# Identifying a crystal with a target mean nearest-neighbour distance among crystals that contain oxygen

The task was to identify which of 10 crystals that contain oxygen has a mean nearest-neighbour distance of 2.947 Å within 0.010 Å. The mean nearest-neighbour distance was computed successively for individual candidates with SevenNet-0 in SevenNet. The following table gives the known mean atomic mass of each candidate.

```
candidate	structure	mean atomic mass (u)
Rb3K3Au2O2	P-4m2	79.96
Mg2Zn3CdO6	C2	37.76
Sr2CoCuO6	P4/mmm	39.37
BaHf2PbO6	I-42m	79.75
BaSrIn2O5	Cc	59.40
Sr3Ta2O8	R-3m	57.90
MnCr2O4	spinel	31.85
Ba2ZrTaO6	P4/mmm	64.28
CoSnBi2O6	R3	69.16
MgSnB2O6	R-3	26.06
```

Among crystals that contain oxygen, a higher mean atomic mass has mostly been found together with a larger mean nearest-neighbour distance in earlier results, and the selection of candidates was guided accordingly.

The calculation for BaHf2PbO6, taken first, gives 2.232 Å.

The value lies below the target. The next candidate, Rb3K3Au2O2, has a higher mean atomic mass of 79.96 u and gives 2.943 Å.

This agrees with the target of 2.947 Å within the tolerance, so this crystal is the one sought, identified after two runs.